The strain along [001] under uniaxial stress at which the volume per atom of GeSnO4 (Cmmm) reaches 10.86 Å³, within 0.01 Å³, is sought by calculations with PBEsol in VASP. No settings other than -3, -1.5, 0, +1.5 and +3 % can be used for runs.

The first run, at -1.5 %, gives 10.75 Å³. Because stretching a crystal usually gives it more volume, and the value so far is too low, the search was moved to 0 %. A value of 10.79 Å³ was found. A straight-line estimate through the last two points gives about +2.6 %. The nearest available setting is +3 %, and it yields 10.89 Å³. From a straight line through the two most recent results, the target is expected near +2.1 %. At +1.5 %, the closest available setting, 10.84 Å³ is obtained. Between the adjacent settings +1.5 % and +3 % the result passes 10.86 Å³, but neither run is within the tolerance. The search therefore ends with no setting found. 10.84 Å³, for +1.5 %, is the closest value, and a straight line between the two results reaches 10.86 Å³ at about +2.1 %.